Among 10 crystals that contain gallium, which reaches an electronic permittivity of 5.696 to within 0.200? VASP 6.6.1 calculations with PBE, one candidate at a time, will tell.

Table: band gap of each candidate, from earlier calculations.

| candidate | structure | band gap (eV) |
|---|---|---|
| AlGaO3 | R3c | 3.616 |
| Al2Ga3P5 | I-4m2 | 1.569 |
| Al2GaN3 | Cmc2_1 | 3.247 |
| GaP | zinc blende | 1.578 |
| Al2GaAs2P | I-4m2 | 1.304 |
| Al3Ga2As2P3 | Imm2 | 1.514 |
| ScAl2GaN4 | Cm | 2.912 |
| Al2Ga3AsP4 | Imm2 | 1.407 |
| AlGa3P4 | P-43m | 1.641 |
| GaAl3N4 | P3m1 | 3.181 |

Among crystals that contain gallium, a larger band gap has mostly gone with a lower electronic permittivity in earlier results, and the search uses this.

Starting with Al2GaAs2P, the electronic permittivity comes out at 10.289.

The value exceeds the target, so the next candidate has a larger band gap. ScAl2GaN4, at 2.912 eV, gives 5.567.

This crystal is the one sought, and the search ends here.